### A target mean nearest-neighbour distance among crystals that contain indium

We searched 12 crystals that contain indium for a mean nearest-neighbour distance of 2.5012 Å (tolerance 0.0300 Å), calculating one candidate after another with PBEsol in VASP 6.6.1.

Known values of the mean atomic mass for the candidates are as follows.

| candidate | mean atomic mass (u) |
|---|---|
| HfIn2WO7 (Cm) | 64 |
| ScAlGaInAs4 (Pm) | 70 |
| AlGaIn2S6 (P-6m2) | 52 |
| Ga6InAs7 (R3m) | 76 |
| LuMgZn3In3 (P-4m2) | 92 |
| In2PO5 (P-1) | 43 |
| Ga3InSbAs2P (Pm) | 78 |
| LuGa2InO6 (Cm) | 53 |
| InNiBi (half-Heusler) | 127 |
| ZnIn2Se4 (Aem2) | 87 |
| Zn2InCuSe4 (I-42m) | 78 |
| Ca2In2O5 (C2/c) | 43 |

Among earlier results for crystals that contain indium, those with a higher mean atomic mass mostly have a larger mean nearest-neighbour distance, which guides the choice here.

Starting with Zn2InCuSe4, we obtain 2.4321 Å. That is too low, so next is a crystal with a higher mean atomic mass: ZnIn2Se4, at 87 u. It gives 2.5185 Å. So this is the one, and the search is complete after two runs.